**Matching a target in-plane stress of SiSn3C4 (P-43m) through adjustment of the biaxial strain in the (001) plane**

At which biaxial strain in the (001) plane does the in-plane stress of SiSn3C4 (P-43m) come to −5.0 GPa, within a tolerance of 0.7 GPa? Calculations with PBE, carried out in CP2K, are used to answer this. Runs were possible at -2.4, -1.2, +1.2 and +2.4 % only, and the discussion below is confined to these settings.

At +2.4 %, the initial calculation yields a value of 5.5 GPa. At +1.2 %, the calculation gives 2.9 GPa. This setting was selected because the preceding value was too high and because more stretching needs more tensile stress. Drawing a straight line through the two most recent results, the target would be met at approximately −2.4 %. The calculation is therefore made at −2.4 %, the nearest available setting, and gives −6.6 GPa. As the target is enclosed by the results at −2.4 % and +1.2 %, the search continues at −1.2 %, which lies within this interval, and gives −3.1 GPa. A linear interpolation between the results for −2.4 % and −1.2 % suggests that the target of −5.0 GPa would be reached at approximately −1.9 %. These two settings are neighbours, however, and neither yields a result within the tolerance, so the search ends without a match. The closer of them is −2.4 %, with −6.6 GPa.